**Selection of crystals of space group Pmm2 that contain oxygen by effective electron mass**

Which of 11 crystals of space group Pmm2 that contain oxygen has an effective electron mass of 0.624 mₑ, within 0.010 mₑ? The effective electron mass is calculated for one candidate at a time with PBEsol in Quantum ESPRESSO.

Earlier calculations give the band gap of each candidate. They are listed below.

| candidate | band gap (eV) |
|---|---|
| RbLiTa2O6 | 2.135 |
| ScAuSn2O6 | 0.572 |
| Ba3ZrTi2O9 | 2.163 |
| Ca3ZnO4 | 1.835 |
| KLiTa2O6 | 2.146 |
| LaNbPb2O6 | 1.805 |
| BaZr2PbO6 | 3.358 |
| SrMgHfPbO6 | 1.382 |
| ZrSnPb2O6 | 2.286 |
| KNaHf4Bi2O12 | 3.411 |
| Ca2ZrSnO6 | 2.655 |

Earlier data on crystals of space group Pmm2 that contain oxygen link the band gap to the effective electron mass. A larger band gap there mostly means a larger effective electron mass. This directs the search. The search starts with ZrSnPb2O6. The result is 0.343 mₑ. Below the target. The search turns to BaZr2PbO6, whose band gap is 3.358 eV, a larger value. Its result is 0.682 mₑ. The result is above the target. The next candidate should have a smaller band gap. Ca2ZrSnO6, at 2.655 eV, gives 0.411 mₑ. This search ends with no crystal found. It used three runs. The wanted band gap is expected between 2.655 eV and 3.358 eV, based on the results and the search rule. The candidates not yet computed all fall outside that range. The best result is 0.682 mₑ, obtained for BaZr2PbO6.